At which pressure does the lattice parameter b of TiSiP2I2 (Pm) come to 3.5527 Å, within 0.0020 Å? This is answered by r2SCAN+D3(BJ) calculations carried out in VASP. Results can be obtained at 0, 0.5, 1 and 2 GPa and at no intermediate or additional settings.

The calculation at 0 GPa yields 3.5673 Å.

It is known that pressure usually shortens the lattice parameters. With the current value too high, 0.5 GPa was therefore chosen next, and 3.5532 Å was obtained.

With this, 3.5527 Å is matched within the tolerance after two runs, and the search is closed.